Which of 11 crystals that contain niobium has a density of 3.55 g/cm³, within 0.20 g/cm³? The density is calculated with MACE-MPA-0 in MACE 0.3.16, one candidate at a time. Already known for all candidates is the mean atomic mass, listed below.

| candidate | structure | mean atomic mass (u) |
|---|---|---|
| NaScNb2O6 | P4/mmm | 34.98 |
| Nb2V2CN3 | Imm2 | 42.72 |
| Nb2CoCu | P4/mmm | 77.07 |
| Zr4NbN5 | R-3m | 52.78 |
| NbPt2 | Immm | 161.02 |
| CsNaNb2O6 | P4/mmm | 43.77 |
| RbNbO3 | cubic perovskite | 45.27 |
| Li2NbSbO6 | Amm2 | 32.45 |
| Zr2NbAl3N6 | P3m1 | 36.70 |
| TaNb3P4 | Pmmm | 72.95 |
| Nb2AsC | P6_3/mmc | 68.19 |

Previous results for crystals that contain niobium point to a simple pattern. Where the mean atomic mass is higher, the density is mostly higher as well, and the search follows that. The first candidate is NaScNb2O6, with a density of 4.54 g/cm³. That is too high, so a crystal with a lower mean atomic mass is next: Li2NbSbO6, whose mean atomic mass is 32.45 u. It gives 3.63 g/cm³. That is a match, which ends the search after two runs.